MnCoAs2 (Pmn2_1): finding the pressure that gives the wanted maximum atomic spin moment

This search looks for the pressure giving MnCoAs2 (Pmn2_1) a maximum atomic spin moment of 1.51 μB, with a tolerance of 0.03 μB. Each run is a PBE calculation in GPAW 26.7.0. Only 0, 4, 8, 12 and 16 GPa are on offer as run settings.

At 4 GPa the calculation returns 1.30 μB. The result falls short of the target, but one run alone says nothing about the direction, so 12 GPa is tried next and gives 1.08 μB. The last two runs, joined by a straight line, point to roughly −3.6 GPa. Running at 0 GPa, the nearest available, gives 1.51 μB. This meets the target of 1.51 μB to within the tolerance, and the search ends.

Full list of runs, earliest at the top:

| pressure (GPa) | max. spin moment of an atom (μB) |
|---|---|
| 4 | 1.30 |
| 12 | 1.08 |
| 0 | 1.51 |